### Screening crystals of space group I-42d for a prescribed maximum zone-centre phonon frequency without LO shift

A crystal with a maximum zone-centre phonon frequency without LO shift of 605.7 cm⁻¹ within 10.0 cm⁻¹ is sought among 12 crystals of space group I-42d. The calculations, performed one candidate at a time, employ HSE06 in the unnamed code.

The following table gives the mean nearest-neighbour distance of the candidates, taken from previous calculations.

```
candidate  mean nearest-neighbour distance (Å)
CaSiAs2                                   2.49
SiO2                                      1.61
CdGeP2                                    2.39
MgSiAs2                                   2.42
GaCuS2                                    2.30
NaAlTe2                                   2.74
AlAuTe2                                   2.67
CuBSe2                                    2.16
AlAuSe2                                   2.46
ScCuS2                                    2.38
MgHgTe2                                   2.81
LiGaS2                                    2.32
```

For crystals of space group I-42d, prior data suggest that the mean nearest-neighbour distance and the maximum zone-centre phonon frequency without LO shift move in opposite directions: a larger mean nearest-neighbour distance mostly coincides with a lower maximum zone-centre phonon frequency without LO shift. This relation is used to guide the search.

The initial candidate, ScCuS2, returns a maximum zone-centre phonon frequency without LO shift of 360.8 cm⁻¹. The result being too low, the search proceeds to CuBSe2, whose mean nearest-neighbour distance of 2.16 Å is smaller. It returns 610.0 cm⁻¹. With this result, the desired crystal has been found after two runs in total.